Using PBEsol in VASP, we looked for the biaxial strain in the (100) plane at which the density of TiMoSi4 (Amm2) equals 4.98 g/cm³ to within 0.01 g/cm³. Because runs can only be done at -2.4, -1.2, 0, +1.2 and +2.4 %, the question has to be settled at one of these settings.

At 0 %, the first calculation yields 5.12 g/cm³.
Our current value is too high. Physics points the way here: stretching a crystal usually lowers its density. Following that, we moved to +1.2 % and obtained 5.05 g/cm³.
Fitting a straight line through the two most recent results gives about +2.4 %, and the nearest setting, +2.4 %, yields 4.98 g/cm³.
That is close enough to the target of 4.98 g/cm³, and no further runs are needed.